We ask what share of Pb replaced by Hg brings the lattice parameter a of PbTe (rock salt) to 6.24 Å, allowing a deviation of 0.02 Å. The answer is sought through calculations with MS2 in VASP. Runs are possible at no settings other than 0, 25, 50, 75 and 100 %, so the question can be answered only to within the spacing of this set.

At 75 %, the starting point, the result is 6.11 Å. The value is below the target, and a single run leaves open which way to go. A further run is therefore made at 25 %, with the result 6.34 Å. On a linear estimate based on the last two runs the target lies at roughly 47 %. Of the settings available, 50 % comes closest, and there the result is 6.24 Å. This meets the target 6.24 Å within the tolerance, which concludes the search after three runs.